Which of 10 indium-doped crystals has a substitution energy of 4.854 eV, within 0.200 eV? The substitution energy is calculated with r2SCAN+SOC in the unnamed code, one candidate at a time. The table below lists the distance to the site's neighbours of every candidate, taken from earlier calculations.

\begin{tabular}{lrrr}
\hline
candidate & crystal structure & defect & mean distance to neighbours (Å) \\
\hline
AlCo & CsCl type & In-doped, cell of 32 atoms & 2.52 \\
BeAg2SiS4 & I-4 & In-doped, cell of 40 atoms & 2.44 \\
TaC & rock salt & In-doped, cell of 54 atoms & 2.30 \\
Si7C & Pmm2 & In-doped, cell of 32 atoms & 2.54 \\
BN & wurtzite & In-doped, cell of 72 atoms & 1.92 \\
ZnCu2GeSe4 & I-42m & In-doped, cell of 32 atoms & 2.62 \\
Pd5SnP & P4/mmm & In-doped, cell of 28 atoms & 2.85 \\
MnAl12 & Im-3 & In-doped, cell of 26 atoms & 2.85 \\
Cu2HgGeS4 & Pmn2\_1 & In-doped, cell of 32 atoms & 2.46 \\
TaAl3 & I4/mmm & In-doped, cell of 36 atoms & 2.87 \\
\hline
\end{tabular}

Within indium-doped crystals, earlier results link a larger distance to the site's neighbours to a lower substitution energy in most cases. Candidates are chosen with this in mind.

1. The first candidate is In-doped MnAl12, with a substitution energy of 0.721 eV.
2. Below target, so the search moves to In-doped Cu2HgGeS4, with a smaller distance to the site's neighbours (2.46 Å), and obtains -0.393 eV.
3. The result for In-doped Cu2HgGeS4 moved away from the target, against the rule of thumb, so the distance to the site's neighbours is not all that counts. The search continues. To bring the value up, In-doped BN is chosen for its smaller distance to the site's neighbours of 1.92 Å. It yields 9.766 eV.
4. The result exceeds the target. Moving to a larger distance to the site's neighbours, we take In-doped BeAg2SiS4 (2.44 Å), which gives 1.310 eV.
5. Joining the last two results by a straight line gives a distance to the site's neighbours of roughly 2.22 Å. Among those left, In-doped TaC is nearest at 2.30 Å. It yields 4.761 eV.

This is the crystal the search was looking for.